## The pressure required for a chosen lattice parameter a in LuTaO4 (P-4m2)

Our task is to locate the pressure that brings the lattice parameter a of LuTaO4 (P-4m2) to 3.530 Å, within 0.001 Å, by means of optB88-vdW calculations in CP2K 2026.2. Calculations are available only at the following settings: 0, 1.5, 3, 4.5 and 6 GPa.

We begin at 0 GPa, which yields 3.550 Å.

We know from physics that pressure usually shortens the lattice parameters. With the present value too high, the appropriate next setting is 1.5 GPa, and the calculation there gives 3.543 Å.

Drawing a straight line through the two most recent points, we expect the target at roughly 4.3 GPa. The closest setting we can use is 4.5 GPa. It gives 3.530 Å.

The result therefore meets the target within the tolerance. In total, three runs were needed.